# Screening crystals of space group Cm by minimum direct gap

This search looks for a crystal among 9 crystals of space group Cm whose minimum direct gap comes to 1.9 eV, to within 0.2 eV. Each is calculated in turn with r2SCAN in VASP. Earlier calculations supply volume per atom for all candidates, listed below.

```
candidate,volume per atom (Å³)
AlGaIn8As10,27.3
Y2SiGeO7,13.6
Ga2B3N5,7.9
In5As2P3,26.8
Al3Ga3Sb2As3P,24.3
Al2SiGeO7,10.4
AlGaIn2Sb4,32.1
Al4As3P,22.2
Zn2Hg3Se2S3,24.5
```

Guide for the selection: in earlier results for crystals of space group Cm, volumes per atom and minimum direct gaps mostly move in opposite directions. Starting with AlGaIn8As10, the minimum direct gap comes out as 0.3 eV. Result too low. Next candidate Al4As3P, volume per atom 22.2 Å³, smaller than before. Result 2.2 eV. Straight-line estimate for volume per atom: 23.0 Å³. Of the remaining crystals, Al3Ga3Sb2As3P (24.3 Å³) comes closest. Result 1.5 eV. Search closed without a match. From the results so far and the selection rule, the wanted crystal should have a volume per atom between 22.2 Å³ and 24.3 Å³, but none of the untried candidates falls in that range. Closest result: 2.2 eV for Al4As3P.